Tuning the density of states near the Fermi level of ZrN (rock salt) by share of N replaced by C

The question was at which share of N replaced by C the density of states near the Fermi level of ZrN (rock salt) reached 0.32 states/eV per atom, within 0.01 states/eV per atom. I answered it with calculations using rSCAN in VASP. All structures had been relaxed with PBE first, and the calculations here were done on those. The calculations could only be run at 0, 25, 50, 75 and 100 %.

The first run, at 75 %, gave 0.18 states/eV per atom. The result fell short of the target, and I did not yet know which way to go, so I ran 25 % next to find out. It gave 0.28 states/eV per atom. Drawing a straight line through the last two results put the target at roughly 5 %, so I ran the closest available setting, 0 %. It gave 0.33 states/eV per atom. With that run inside the tolerance, the search was complete after three runs.

The table below lists every run from above, in the order it was made.

```
share replaced (%)  DOS within 0.4 eV of the Fermi level (states/eV per atom)
75                                                                       0.18
25                                                                       0.28
0                                                                        0.33
```